### Searching among crystals of space group Pmm2 for a target minimum direct gap

This section seeks, among 15 crystals of space group Pmm2, one whose minimum direct gap is 1.524 eV within 0.100 eV. Each candidate is calculated in turn with r2SCAN in VASP.

From earlier calculations, the volume per atom is available for every candidate. These values appear in the table that follows.

```
candidate  volume per atom (Å³)
Si4Ge3Sn                  22.68
LiHf2AlO6                 12.51
LiTi2AlO6                 12.83
AlInSbP                   27.25
BaZr2PbO6                 14.80
LaNbPb2O6                 17.46
LiZr2AlO6                 12.83
Cs2TaNbO6                 18.11
AlGa3P3N                  17.50
CaSn2PbO6                 13.50
AlGaTeS2                  25.83
HfPbBi2O6                 17.26
ScCuSeO                   16.10
Zn8Te7Se                  27.77
Li2TaNbO6                 12.33
```

For crystals of space group Pmm2, earlier results indicate that a larger volume per atom usually comes with a smaller minimum direct gap. The search uses this as a guide. The first candidate is AlGa3P3N, with a minimum direct gap of 0.990 eV. With the value too low, BaZr2PbO6 follows, having a smaller volume per atom of 14.80 Å³. It gives 4.058 eV. The last two results, joined by a straight line, point to a volume per atom of about 17.03 Å³. With 17.26 Å³, HfPbBi2O6 comes closest of the remaining candidates. Its result is 1.452 eV. The tolerance is satisfied, which identifies this crystal as the one the search was looking for.